Crystals that contain selenium screened for a target Young's modulus

We search 9 crystals that contain selenium for a Young's modulus of 45.9 GPa, within 0.8 GPa. Each candidate needs its own calculation. These use N12 in VASP.

Previous calculations provide the formation energy for all candidates. They are listed in the following table.

| candidate | structure | formation energy (eV/atom) |
|---|---|---|
| CaMgInAgSe4 | I-4 | −0.8191 |
| InCuSe2 | P3m1 | −0.3190 |
| AlCd2AgSe4 | I-42m | −0.5187 |
| AlCd2AuSe4 | I-42m | −0.4484 |
| LiAlCd2Se4 | I-42m | −0.7375 |
| Mg2InAgSe4 | I-42m | −0.6875 |
| Ca2InAgSe4 | I-42m | −0.9476 |
| LiGa2AgSe4 | I-4 | −0.6325 |
| LiGaSe2 | I-42d | −0.8466 |

Among crystals that contain selenium, a higher formation energy mostly goes with a higher Young's modulus. This is known from earlier results. It guides the choice of candidates.

We start with Ca2InAgSe4. The result is 14.4 GPa. The result is below the target. The next candidate should have a higher formation energy. We take AlCd2AuSe4, whose formation energy is −0.4484 eV/atom. It gives 45.8 GPa. The result is close enough to the target. This crystal is the answer.